Here the search runs over 13 crystals of space group P4/mmm, seeking a volume per atom of 17.5 Å³ within 0.7 Å³. We compute one candidate at a time, with PET-OMat-S in UPET 0.3.1. The table below gives the known mean atomic mass of each candidate.

| candidate | mean atomic mass (u) |
|---|---|
| HfZn2Al | 84 |
| La3ScAl2O9 | 44 |
| ZnAlPd5Pt | 102 |
| V2GaAgO6 | 38 |
| Sr2SeS | 72 |
| Lu2Ga8Fe | 88 |
| Fe6PtGe | 75 |
| Ba2HfVO6 | 60 |
| LaYSc2O6 | 41 |
| Al4CuAg | 47 |
| Sr2HfNbO6 | 54 |
| SrCa | 64 |
| LiMg6MnO8 | 21 |

Earlier results for crystals of space group P4/mmm show that those with a higher mean atomic mass mostly have a larger volume per atom. This guides the choice of the next candidate.

1. Our first choice is SrCa. Its volume per atom is 48.2 Å³.
2. To bring the value down, we pick LiMg6MnO8, whose mean atomic mass of 21 u is lower. This yields 9.6 Å³.
3. The linear estimate from the last two results places the target near a mean atomic mass of 30 u. The closest remaining candidate is V2GaAgO6, at 38 u, which yields 11.1 Å³.
4. Since this falls short, we choose a candidate with a higher mean atomic mass, namely Al4CuAg (47 u). Its result is 17.9 Å³.

So this crystal is the answer, matching 17.5 Å³ closely enough.